Question: at which pressure does the mean nearest-neighbour distance of NiPtSi (half-Heusler) reach 2.4205 Å, within 0.0040 Å? Calculations with PBE in the unnamed code answer it. Only the settings 0, 5, 10, 15 and 20 GPa are available for runs.

The first run, at 5 GPa, gives 2.4101 Å. 0 GPa is chosen next, because the value is too low and pressure usually brings the atoms closer together. It gives 2.4321 Å. The search ends without a match. Between 0 GPa and 5 GPa the result passes through 2.4205 Å, but neither run falls within the tolerance. 5 GPa comes closest with 2.4101 Å, and a straight line between the two results suggests about 2.6 GPa.